Here we have 10 crystals that contain cadmium. We want one whose effective electron mass is 0.13 mₑ, give or take 0.01 mₑ. The runs use PBEsol in VASP, one candidate at a time. For each candidate, earlier calculations provide the minimum direct gap. The following table collects them.

\begin{tabular}{lrr}
\hline
candidate & structure & minimum direct gap (eV) \\
\hline
Mg2Cd4Se3S3 & P3m1 & 1.08 \\
MgZnCd3Te5 & Cm & 1.01 \\
Y3AlCdS7 & P6\_3 & 2.14 \\
ZnCdSnTe3 & P3m1 & 1.06 \\
ZnGa2In2CdO8 & Pm & 0.86 \\
Mg3CdO4 & Amm2 & 1.71 \\
CdZnS2 & R3m & 1.27 \\
Cd5HgS6 & P3m1 & 0.61 \\
GaCd2AgTe4 & I-42m & 0.44 \\
ZnGa4CdO8 & F-43m & 2.02 \\
\hline
\end{tabular}

Earlier results for crystals that contain cadmium show a pattern. Those with a larger minimum direct gap mostly have a larger effective electron mass. We use this to choose the next candidate. We start with ZnGa4CdO8. The result is 0.21 mₑ. This lies above the target. So we move to a smaller minimum direct gap. Mg3CdO4 has 1.71 eV and gives 0.30 mₑ. Against the rule of thumb, Mg3CdO4 takes us away from the target. The minimum direct gap is not the only factor. The search continues. Since the result is above the target, I moved to a smaller minimum direct gap and took Mg2Cd4Se3S3 (1.08 eV), which gave 0.13 mₑ. The result is close enough to 0.13 mₑ, and the search stops here.